The aim is to identify which of 8 crystals with the zinc-blende structure that contain tellurium has a bulk modulus of 26.96 GPa, within 1.00 GPa. The bulk modulus is calculated for one candidate at a time, using PBEsol in VASP 6.6.1.

The table below lists the previously calculated mean nearest-neighbour distance for each of the candidates.

```
candidate  mean nearest-neighbour distance (Å)
MgTe                                     2.789
MnTe                                     2.704
CuTe                                     2.508
BeTe                                     2.430
CdTe                                     2.812
HgTe                                     2.822
ZnTe                                     2.628
CaTe                                     3.038
```

For crystals with the zinc-blende structure that contain tellurium, previous results indicate that the bulk modulus is mostly lower where the mean nearest-neighbour distance is larger. The next candidate is chosen on this basis.

MnTe is taken as the first candidate. The calculated bulk modulus is 31.90 GPa. Since the result exceeds the target, the next candidate should have a larger mean nearest-neighbour distance. CdTe, at 2.812 Å, is selected and yields 41.31 GPa. The result for CdTe moved away from the target, contrary to the rule of thumb, which shows that the mean nearest-neighbour distance is not the only factor. The search continues. Being above the target, this result points to a crystal with a larger mean nearest-neighbour distance. CaTe, whose mean nearest-neighbour distance is 3.038 Å, gives 26.71 GPa. This crystal is therefore the one sought, and the search ends after three runs.